Which share of Li replaced by Na gives LiCuO (I4/mmm) the wanted density

This entry searches for the share of Li replaced by Na at which LiCuO (I4/mmm) has a density of 4.077 g/cm³, within 0.020 g/cm³. All runs use PBEsol in the unnamed plane-wave code. Runs are available only at 0, 25, 50, 75 and 100 %.

First run: 50 %, giving 3.936 g/cm³. The value is below the target. With one run the direction is not known, so the second run is at 100 %. Result: 3.810 g/cm³.

The last step went the wrong way. The next run is at 0 %, on the other side. It gives 4.293 g/cm³. The results at 0 % and 50 % bracket the target. The next run is at 25 %, which lies between. Result: 4.065 g/cm³. This meets the target of 4.077 g/cm³. No further runs.